The goal here is to find the pressure at which PbS (rock salt) has a mean nearest-neighbour distance of 2.96 Å, within 0.01 Å. We answer this with PBE, using Quantum ESPRESSO. Keep in mind that the settings are fixed in advance. Only 0, 2, 4 and 8 GPa can be used.

We start at 0 GPa. This gives 3.00 Å. To correct a value that is too high, we use the fact that pressure usually brings the atoms closer together. This leads to 4 GPa, and the run gives 2.94 Å.

If we draw a straight line through the last two results, it meets the target at roughly 2.7 GPa. We use the closest setting, 2 GPa, and obtain 2.97 Å. With this result close enough to 2.96 Å, the search ends after three runs.